### Setting the volume per atom of Ca (fcc) through the isotropic strain

The isotropic strain is sought at which the volume per atom of Ca (fcc) reaches 39.7 Å³, within 0.2 Å³. This is answered by calculations with PBE in the unnamed code. The runs are limited to -3, -2.5, -2, -1.5, -1, -0.5, 0, +0.5, +1, +1.5, +2, +2.5 and +3 %.

A first run at 0 % gives 42.2 Å³. -2 % is chosen next. The reason is that the current value is too high and a stretched lattice has more volume per atom. The run at -2 % gives 39.7 Å³. At -2 %, 39.7 Å³ is obtained. This meets the target of 39.7 Å³. In all, two runs were made.